Calculations with PBEsol in VASP seek the biaxial strain in the (110) plane at which the strain normal to the plane of TiPtGe (half-Heusler) equals -2.754 %, within 0.300 %. The possible settings are -3, -1.5, +1.5 and +3 %. Values between them were not calculated.

A first calculation at -1.5 % yields 1.312 %. The last result was too high. In general, a crystal that is stretched in a plane usually gets thinner across it. This led to +3 % as the next setting, with a result of -2.722 %. This is within the tolerance, and the search ended.